Sought: the pressure that gives LaTiSO2 (P4/mmm) a volume per atom of 14.914 Å³ ± 0.040 Å³. Method: PBE. Program: VASP 6.6.1. Calculations are available only at 0, 2, 4, 6 and 8 GPa.

An initial calculation at 2 GPa gives 15.115 Å³. It is known that pressure lowers the volume per atom. As the value so far is too high, the search continued with 6 GPa. The result was 14.705 Å³. A straight line through the last two runs reaches the target at about 4.0 GPa. The nearest available setting is 4 GPa, which gives 14.902 Å³. This satisfies the tolerance for the target value 14.914 Å³, and the search ends after three runs.